## Finding the biaxial strain in the (0001) plane that gives MgTe (wurtzite) a chosen strain normal to the plane

Using SIESTA with revPBE, we search for the biaxial strain in the (0001) plane at which MgTe (wurtzite) reaches a strain normal to the plane of 0.9 %, within 0.1 %. Calculations are available only at the following settings: -1, -0.5, +0.5 and +1 %.

We start at -0.5 % and obtain 0.4 %. The value so far is too low. Since a crystal that is stretched in a plane usually gets thinner across it, the next setting should lie on the side this indicates, so we try -1 %. It gives 0.9 %. The search therefore ends after two runs, since the result is within the tolerance.